# Strain along [0001] under uniaxial stress and the transverse strain of Ti2VCN2 (P-3m1)

Using PET-MAD-S 1.6 in UPET, I searched for the strain along [0001] under uniaxial stress at which Ti2VCN2 (P-3m1) has a transverse strain of 0.3 %, within 0.1 %. My runs can be set up at -1.6, -0.8, +0.8 and +1.6 % and nowhere else.

A first calculation at +1.6 % gives -0.4 %. The current value is too low. From physics, a crystal that is stretched in one direction usually shrinks across it. The next setting is therefore -0.8 %, and there the value is 0.2 %. The result meets the target of 0.3 % within the tolerance, so the search ends after two runs.